This section looks for a minimum direct gap of 0.9 eV, to within 0.1 eV, among 9 crystals of space group Cm. The minimum direct gap of each candidate is computed separately with LDA in CP2K. The mean atomic mass of each candidate is already known and is listed below.

| candidate | mean atomic mass (u) |
|---|---|
| MgZn3O4 | 36 |
| Si7SnC8 | 26 |
| CaMg3Se4 | 54 |
| ScAl2InO6 | 31 |
| Ga3InO6 | 42 |
| AlGa2BAs4 | 60 |
| ZrTi3O8 | 30 |
| In4I2BrCl | 104 |
| Mg4Pb4SeS7 | 77 |

Among crystals of space group Cm, a higher mean atomic mass has mostly gone with a smaller minimum direct gap in earlier results, and the search uses this as a guide. We start with MgZn3O4, which gives 1.2 eV. This is too high, so a crystal with a higher mean atomic mass is next: CaMg3Se4, with a mean atomic mass of 54 u. It gives 2.3 eV. Against the rule of thumb, the value for CaMg3Se4 departs from the target. The mean atomic mass is therefore only a partial guide, and the search continues. Being above the target, this calls for a higher mean atomic mass. In4I2BrCl, at 104 u, gives 0.9 eV. The crystal matches the target value 0.9 eV within the tolerance, which ends the search.